This search covers 10 crystals of space group P-43m that contain phosphorus. We seek a density of 5.163 g/cm³ within 0.090 g/cm³. Each candidate is calculated in turn with PBE+D3 in SIESTA. For each candidate, the known mean atomic mass is given below.

| candidate | mean atomic mass (u) |
|---|---|
| Al4PN3 | 23 |
| Ga4As3P | 67 |
| In4PN3 | 67 |
| Al3GaP4 | 34 |
| In3BP4 | 60 |
| In4SbP3 | 84 |
| Ga4AsP3 | 56 |
| GaIn3P4 | 67 |
| AlIn3P4 | 62 |
| In4As3P | 89 |

This trend holds for crystals of space group P-43m that contain phosphorus in earlier results: a higher mean atomic mass mostly means a higher density. It guides the next choice.

We start with In3BP4. It gives 4.539 g/cm³. Below the target, the search moves to a higher mean atomic mass and takes Ga4As3P (67 u). This gives 4.850 g/cm³. Since this is too low, a crystal with a higher mean atomic mass is taken next: In4SbP3, with a mean atomic mass of 84 u, which gives 4.896 g/cm³. Since the value is too low, we try In4As3P. Its mean atomic mass of 89 u is higher. The result is 5.221 g/cm³. The result is close enough to 5.163 g/cm³, so this is the crystal looked for.